# Searching among point defects in crystals that contain yttrium for a chosen change in volume per atom

The question here is which of 12 point defects in crystals that contain yttrium has a change in volume per atom of 3.107 %, within 0.300 %. The change in volume per atom is calculated with r2SCAN+D3(BJ) in the unnamed plane-wave code, one candidate at a time.

For each candidate the distance to the site's neighbours is already known from earlier calculations. These values are collected below.

| candidate | crystal structure | defect | mean distance to neighbours (Å) |
|---|---|---|---|
| YSc2InN4 | I-4m2 | Sn-doped, −0.75% biaxial strain in the (001) plane, cell of 40 atoms | 2.27 |
| Y3Sc4N7 | R3m | Sr-doped, cell of 42 atoms | 2.52 |
| YN | rock salt | Se-doped, cell of 54 atoms | 2.65 |
| Y3Al2GaIn2N8 | Cm | Ti-doped, cell of 32 atoms | 2.17 |
| Y2Sc2InN5 | C2/m | C-doped, cell of 30 atoms | 2.39 |
| YSc4N5 | I4/mmm | Cd-doped, cell of 50 atoms | 2.37 |
| Y | fcc | La-doped, cell of 27 atoms | 3.60 |
| YSc2In2N5 | R3m | Ti-doped, cell of 40 atoms | 2.22 |
| SrYCuSe3 | Cmcm | 16.7% Pd | 2.58 |
| YBr | P-3m1 | 25% La | 3.04 |
| YCuO2 | R-3m | Ti-doped, cell of 28 atoms | 2.08 |
| YScInN3 | I4mm | C-doped, cell of 30 atoms | 2.37 |

For point defects in crystals that contain yttrium, a larger distance to the site's neighbours mostly goes with a larger change in volume per atom, as earlier results show. We use this to choose among the candidates.

For SrYCuSe3 with 16.7% Pd, the first candidate, the result is 0.136 %. Being below the target, this points to a larger distance to the site's neighbours, so we try YBr with 25% La at 3.04 Å. It yields 3.526 %. This is too high, so we turn to a crystal with a smaller distance to the site's neighbours: Se-doped YN, with 2.65 Å. It gives 2.052 %. Here the search comes to an end without success. According to the guiding rule and the values computed so far, the wanted crystal should have a distance to the site's neighbours from 2.65 Å to 3.04 Å, but no untried candidate lies in that range. The nearest result was that of YBr with 25% La, 3.526 %.